Selection among crystals that contain strontium of a crystal with a prescribed minimum direct gap

A minimum direct gap of 2.35 eV, within 0.03 eV, is to be found among 10 crystals that contain strontium. Calculations with PBE+U in Quantum ESPRESSO are carried out for one candidate at a time. Prior to these calculations, the structures had been relaxed with PBEsol.

The mean atomic mass of each candidate is already known and is listed in the table below.

| candidate | structure | mean atomic mass (u) |
|---|---|---|
| SrSc2TiO6 | Imm2 | 32 |
| BaSrTi2O6 | P4mm | 42 |
| Sr3TiO5 | I4/mcm | 43 |
| BaSrHfTiO6 | Pmmm | 55 |
| SrTi2PbO6 | I-42m | 49 |
| BaSrZrTiO6 | Pmm2 | 46 |
| Sr2TiPbO6 | P4/mmm | 53 |
| SrCaZrTiO6 | Pmm2 | 36 |
| SrZrTiPbO6 | Pmm2 | 53 |
| Sr2TiSnO6 | P4/mmm | 44 |

Among crystals that contain strontium, earlier results indicate that the minimum direct gap is mostly smaller where the mean atomic mass is higher. The candidates are selected with this in mind. The first candidate is BaSrTi2O6, for which a minimum direct gap of 2.65 eV is obtained. Since the value exceeds the target, a candidate with a higher mean atomic mass is chosen, namely BaSrZrTiO6 (46 u). The calculation yields 2.81 eV. The calculation for BaSrZrTiO6 leads away from the target, contrary to the rule of thumb. Other factors besides the mean atomic mass must be involved, and the search is resumed. To lower the result, a crystal with a higher mean atomic mass is required, and Sr2TiPbO6, with 53 u, is selected. It gives 1.14 eV. A straight line through the last two points meets the target at a mean atomic mass of about 48 u. The candidate nearest to this among those left is SrTi2PbO6 (49 u), which gives 2.37 eV. The result lies within the tolerance of the target, so this is the crystal that was looked for, and the search is concluded after four runs.